## Search over biaxial strain in the (100) plane for the target strain normal to the plane of CoNiPtSi3 (Pmm2)

The goal is the biaxial strain in the (100) plane that brings the strain normal to the plane of CoNiPtSi3 (Pmm2) to 0.9 %, with a tolerance of 0.2 %. The runs use PBEsol in VASP. For this question, the workflow performs runs at -1, -0.5, +0.5 and +1 % and at no intermediate setting.

The search begins at -1 %, with a result of 1.7 %. Because a crystal that is stretched in a plane usually gets thinner across it, a result that is too high points to -0.5 % as the next setting. That run gives 0.8 %. The result matches the target of 0.9 % within the tolerance, and the search stops after two runs. By interpolation, the runs give about -0.556 % as the setting for exactly 0.9 %.